This memo records a search for the share of Zn replaced by La at which ZnO (zinc blende) has a lattice parameter a of 5.6446 Å, within 0.0030 Å, using r2SCAN in VASP. Calculations can be carried out for 0, 25, 75 and 100 % only, and at no other setting.

Run 1 at 25 %: 4.8622 Å. The result is below the target. A second run at 100 % is needed to see which way to go, and it gives 5.6537 Å. Between 25 % and 100 % the result crosses the target. The run at 75 % gives 5.6464 Å. This is within tolerance of the target, and the search ends. By interpolation between the runs, exactly 5.6446 Å corresponds to about 74.9 %.

The table below lists every run described above, in order of execution.

```
share replaced (%)   a (Å)
25                  4.8622
100                 5.6537
75                  5.6464
```